Which of 14 point defects in crystals that contain copper has a substitution energy of 0.750 eV, within 0.100 eV? We calculated the substitution energy with PBE in GPAW, one candidate at a time.

Earlier calculations provide the change in volume per atom for all candidates. The table lists them.

| candidate | crystal structure | defect | change in volume (%) |
|---|---|---|---|
| AlCuS2 | I-42d | Ga-doped, cell of 32 atoms | 0.36 |
| In2CuAgTe4 | I-4 | Pb-doped, cell of 32 atoms | 1.20 |
| CuAu | P4/mmm | Ni-doped, cell of 32 atoms | −0.27 |
| Al4CuRh | I422 | Zn-doped, cell of 24 atoms | 0.01 |
| BaCuRuAs2 | I-4m2 | Ca-doped, cell of 25 atoms | −2.31 |
| Cu2HgSiSe4 | I-4 | Bi-doped, cell of 32 atoms | 3.52 |
| Al4CuIr | I422 | Ni-doped, cell of 24 atoms | −0.42 |
| TaCu3S4 | P-43m | Se-doped, cell of 32 atoms | 0.56 |
| Hf2Al3Cu | R-3m | Pb-doped, cell of 24 atoms | 2.49 |
| Cu2H2SO | Pm | As-doped, +0.8% biaxial strain in the (001) plane, cell of 24 atoms | 1.25 |
| Be2Cu | cubic Laves | Ni-doped, cell of 24 atoms | −0.90 |
| FeCu2GeS4 | I-42m | Li-doped, cell of 32 atoms | 0.37 |
| GaCuSe2 | I-42d | Zn-doped, cell of 32 atoms | −0.42 |
| Li5CuCl6 | P3m1 | Mg-doped, cell of 36 atoms | 2.75 |

The choice of candidates followed a trend from earlier results for point defects in crystals that contain copper. In these, the change in volume per atom and the substitution energy mostly rise together. For Pb-doped Hf2Al3Cu, the first candidate, the substitution energy is 1.752 eV. To lower the result, we chose Pb-doped In2CuAgTe4, whose change in volume per atom is smaller (1.20 %). This gives 0.769 eV. Its value matches 0.750 eV within the tolerance, so this crystal is the one we looked for.